Here is the question. Which of these 11 crystals that contain gallium has a band gap of 1.73 eV, within 0.10 eV? We calculate the band gap one candidate at a time, with SCAN in VASP 6.6.1. The structures were relaxed beforehand. That was done with PBE.

One thing is known in advance: the mean atomic mass. This table gives it for each candidate.

| candidate | structure | mean atomic mass (u) |
|---|---|---|
| GaTlBi2 | P3m1 | 173.0 |
| Al3GaO6 | R-3 | 24.7 |
| ScGaBi2O6 | R3 | 62.9 |
| Sc4GaN5 | I4/mmm | 32.0 |
| YGaIn3N5 | R3m | 57.3 |
| ScGaN2 | Pmc2_1 | 35.7 |
| Al2GaAs2P | Imm2 | 50.8 |
| Ga2In3As5 | Cm | 85.9 |
| CaGa2Sb2 | R-3m | 84.6 |
| GaInAs2 | R3m | 83.6 |
| GaInO3 | P6_3/mmc | 46.5 |

Here is a rule of thumb for crystals that contain gallium. When the mean atomic mass is higher, the band gap is mostly smaller. Earlier results support this, and we use it to choose. We start with GaTlBi2. The result is 0.00 eV. We fell short. So we pick Ga2In3As5, which has a lower mean atomic mass of 85.9 u. The result is 0.00 eV. That is too low. So we want a crystal whose mean atomic mass is lower. We take Al2GaAs2P, with a mean atomic mass of 50.8 u. It gives 1.76 eV. This meets 1.73 eV within the tolerance. So the search has found its crystal.